Which pressure brings the band gap of LiAlO2 (R-3m) to 6.8 eV, within 0.1 eV? LDA (VWN) calculations in FLEUR are made at several settings to find out. All calculations use crystal structures relaxed previously with PBE. The available settings are limited to 0, 3, 6 and 12 GPa.

The search starts at 0 GPa, which gives 6.1 eV. Run one, at the end of the available range, fell short of the target. This left settings on a single side only. The next choice was 6 GPa, with a result of 6.5 eV. A linear estimate from the last two results puts the target near 10.5 GPa. The closest setting is 12 GPa, which gives 6.9 eV. The value is close enough to the target, so no further run is needed. The search took three runs.